The question is which biaxial strain in the (0001) plane gives HfWN2 (P-6) a density of 13.428 g/cm³, to within 0.020 g/cm³. I answered it with PBE calculations in VASP 6.6.1. Runs are only available at 0, +0.75, +1.5 and +2.25 %.

At +1.5 % the result is 13.579 g/cm³. So far the result is too high. Because stretching a crystal usually lowers its density, the setting moves to +2.25 %, which gives 13.423 g/cm³. Close enough to 13.428 g/cm³, so that ends the search after two runs. Between the runs, exactly 13.428 g/cm³ corresponds to about +2.226 % by interpolation.